### Tuning the mean nearest-neighbour distance of ScSbTe2Se (single layer) by biaxial strain in its plane

This memo reports a search for the biaxial strain in its plane at which ScSbTe2Se (single layer) has a mean nearest-neighbour distance of 2.8647 Å, to within 0.0020 Å. All runs use PET-OMAD-S in UPET. Only the following settings can be checked: -2.4, -1.2, 0, +1.2 and +2.4 %.

At 0 %, the starting point, the result is 2.8730 Å. The value so far is too high. Since stretching a crystal usually moves its atoms apart, the next run moves to -2.4 %, which gives 2.8565 Å.

Drawing a straight line through the last two results puts the target near -1.2 %. At -1.2 %, the nearest setting available, the result is 2.8645 Å. This lies within tolerance of the target of 2.8647 Å, and the search ends after three runs.